Which of the crystals that contain selenium reaches a target minimum direct gap

Candidates from a set of 13 crystals that contain selenium are calculated one at a time with AM05 in VASP, until one shows a minimum direct gap of 2.9 eV within 0.1 eV. The table below lists the mean atomic mass of each candidate, which is known beforehand.

\begin{tabular}{lrr}
\hline
candidate & structure & mean atomic mass (u) \\
\hline
Zn4TeSe2S & Pm & 72.4 \\
Mg2SeS & P-4m2 & 39.9 \\
CdPb2SeS2 & P3m1 & 111.7 \\
Zn5Se2S3 & I-4m2 & 58.1 \\
BaSe3 & P-42\_1m & 93.6 \\
MgAlGaSe4 & I-4 & 62.4 \\
Y2Se3 & P-3m1 & 82.9 \\
Cd3Se2S & P3m1 & 87.9 \\
Cd5Se2S3 & I-4m2 & 81.6 \\
CdSe & wurtzite & 95.7 \\
K2VAgSe4 & Fddd & 69.1 \\
Zn2SeS & P-4m2 & 60.4 \\
Pb3TeSeS & P3m1 & 143.4 \\
\hline
\end{tabular}

Earlier results for crystals that contain selenium show that those with a higher mean atomic mass mostly have a smaller minimum direct gap, and this trend guides the choice among the candidates.

1. Starting with Cd5Se2S3, we find a minimum direct gap of 0.8 eV.
2. This is too low, so we turn to a crystal with a lower mean atomic mass: Mg2SeS, with 39.9 u, gives 2.8 eV.

This crystal therefore matches the target of 2.9 eV, and the search stops after two runs.